**Finding the strain along [010] under uniaxial stress that gives WMoSiN (Pmm2) the mean nearest-neighbour distance I want**

To find the strain along [010] under uniaxial stress at which WMoSiN (Pmm2) has a mean nearest-neighbour distance of 2.2842 Å (within 0.0004 Å), I ran a series of PBE calculations with Quantum ESPRESSO 7.5. Keep in mind that the available settings are limited to 0, +1, +2 and +3 %.

The first run, at 0 %, gives 2.2757 Å. The value so far is too low, and since stretching a crystal usually moves its atoms apart, the next setting to try is +1 %, which gives 2.2783 Å.

Following a linear estimate based on the last two runs, the target lies near +3.3 %. The nearest available choice, +3 %, gives 2.2840 Å. That meets the target within the tolerance, so we can stop here.

The table below lists every run from the steps above, in the order they were carried out.

```json
[
  {"strain (%)": 0, "mean nearest-neighbour distance (Å)": 2.2757},
  {"strain (%)": 1, "mean nearest-neighbour distance (Å)": 2.2783},
  {"strain (%)": 3, "mean nearest-neighbour distance (Å)": 2.2840}
]
```